The task is to find a share of As replaced by P for AlAs (zinc blende). At that share of As replaced by P, the mean nearest-neighbour distance should be 2.401 Å, within 0.004 Å. Calculations with PET-OMAD-S in UPET answer this. The settings at which a calculation may be performed are restricted to 0, 25, 50, 75 and 100 %.

A first calculation at 25 % gives 2.414 Å.

The value is too high. With one run, the direction is open. A second run at 50 % yields 2.399 Å.

The value is close enough to the target. No further runs are needed.